The task is to find the biaxial strain in the (001) plane at which MgGeN2 (Pna2_1) has a density of 4.443 g/cm³, within 0.007 g/cm³. I use PET-OMAD-S in UPET for the calculations. For this exercise, runs are possible at -2.25, -1.5, -0.75 and 0 % only.

My first run, at 0 %, gives 4.398 g/cm³. The value so far is too low. Since stretching a crystal usually lowers its density, I know which side to search on, and I try -0.75 % next. It gives 4.444 g/cm³. That is close enough to 4.443 g/cm³, and the search ends.